Using the unnamed code with r2SCAN, a series of runs is made to locate the biaxial strain in the (0001) plane at which the in-plane stress of Si2Ge2SnC (P3m1) matches -4.91 GPa to within 0.50 GPa. The set of permitted settings is limited to -2, -1, +1 and +2 %, and any run must use one of these.

The first run, at +1 %, gives 2.19 GPa. The value so far is too high. Since more stretching needs more tensile stress, the next setting lies on the side this indicates, and -1 % gives -2.37 GPa.

On a linear estimate from the two most recent runs, the target lies near -2.1 %. A run at -2 %, the nearest available setting, gives -4.95 GPa. The result is within tolerance, which concludes the search.